**Elastic constant C33 of SiSn (P-6m2) as a function of biaxial strain in the (0001) plane**

Calculations with PBEsol in Quantum ESPRESSO were run to find the biaxial strain in the (0001) plane that brings the elastic constant C33 of SiSn (P-6m2) to 138.60 GPa, within 0.60 GPa. Only the following settings are available for the runs: 0, +0.75, +1.5 and +2.25 %.

Starting at +2.25 %, the calculation yields 127.21 GPa.

A value that is too low, from a first run at an extreme setting, leaves settings on one side only. Next in line was +0.75 %, which gave 132.40 GPa.

Since the last step did not go far enough, 0 % is tried next, giving 138.94 GPa.

The target of 138.60 GPa is met within the tolerance, and no further runs are needed.

By interpolation, the value of exactly 138.60 GPa corresponds to about +0.039 %.